The question was at which pressure the minimum direct gap of SiGe (P3m1) would reach 1.357 eV, within 0.010 eV, and we answered it with HSE06 calculations in the unnamed plane-wave code. Only the settings 0, 1.5, 3, 4.5 and 6 GPa are admissible for the calculations.

To begin with we ran at 0 GPa, and the result was 1.334 eV. That first run, at the outermost setting, gave a value that was too low. Nothing lay past it, so we went the other way to 1.5 GPa, and the result was 1.394 eV. We had bracketed 1.357 eV between the neighbouring settings 0 GPa and 1.5 GPa, but both results missed it by more than the tolerance. 0 GPa was the closer, with 1.334 eV. If we drew a straight line between the two, it met the target at around 0.6 GPa.